For ScGaS3 (P3m1), the lattice parameter c depends on pressure. The aim is a value of 8.7966 Å, within 0.0100 Å. The calculations are done with r2SCAN+rVV10 in VASP 6.6.1. The settings at which a calculation may be performed are restricted to 0, 0.5, 1 and 1.5 GPa.

The first run is at 1 GPa. It gives 8.8377 Å. So far the result was too high. It is known that pressure usually shortens the lattice parameters. That pointed to 1.5 GPa as the next setting. The run gave 8.8016 Å. At 1.5 GPa the value is 8.8016 Å. That is within the tolerance. The search is done after two runs.